**Finding the strain along [001] under uniaxial stress that gives MgO (rock salt) a prescribed volume per atom**

Calculations with LAK in VASP 6.6.1 are used to determine the strain along [001] under uniaxial stress at which the volume per atom of MgO (rock salt) equals 9.33 Å³, within 0.01 Å³. It is assumed that runs are possible at -2, -1, 0, +1 and +2 % and at no other settings.

At -2 %, the calculation yields 9.19 Å³. It is known that stretching a crystal usually gives it more volume. With the current value too low, the setting is therefore moved to 0 %, and 9.28 Å³ is obtained.

A straight-line estimate from the last two runs gives approximately +1.1 %. The nearest possible setting, +1 %, is taken, and a value of 9.33 Å³ results. The result agrees with the target within the tolerance, so the search is stopped after three runs.